### Finding the thickness of a film with (110) faces that gives AlN (zinc blende) the wanted electron affinity

This entry tracks the search for the thickness of a film with (110) faces that brings the electron affinity of AlN (zinc blende) to 2.868 eV, within 0.030 eV, using r2SCAN+rVV10 calculations in VASP. All geometries were relaxed with r2SCAN first, and the values here were calculated on those. Runs exist for 4.6, 6.2, 7.7 and 9.3 Å and for no other settings.

A first calculation at 9.3 Å comes out at 2.775 eV. At the end of the range, the first run gave a value that is too low. That leaves settings on one side only. Next is 7.7 Å, which gives 2.877 eV. That is within the tolerance, so the search stops here.